**Crystals of space group P2: selection by effective electron mass**

The aim was to find which of 10 crystals of space group P2 had an effective electron mass of 0.41 mₑ, within 0.04 mₑ. The effective electron mass was calculated with PBE in VASP for one candidate at a time. Earlier calculations had already provided the band gap for each candidate, as shown below.

| candidate | band gap (eV) |
|---|---|
| SiGe2PbO8 | 0.81 |
| ZrHfGe2S8 | 1.19 |
| ZrSiGePbO8 | 1.20 |
| Li2ZnSiGeO6 | 3.43 |
| Ba2ZnHgO4 | 1.64 |
| MgZnMo2O8 | 2.36 |
| Sc2TaNbO8 | 3.61 |
| HfSi3O8 | 4.70 |
| HfSi2SnO8 | 3.30 |
| ZrSiGeS6 | 1.41 |

Among crystals of space group P2, a larger band gap had been found mostly to go with a larger effective electron mass in earlier results. The search made use of this trend.

The first candidate was SiGe2PbO8, whose effective electron mass came out as 0.17 mₑ. The value lay below the target, so the search moved to a larger band gap. For ZrSiGeS6, with 1.41 eV, the calculation gave 1.07 mₑ. A linear estimate based on the last two results gave a band gap of about 0.97 eV. The candidate ZrHfGe2S8, with 1.19 eV, was closest and resulted in 0.42 mₑ. This crystal satisfied the requirement of 0.41 mₑ, and the search closed after three runs.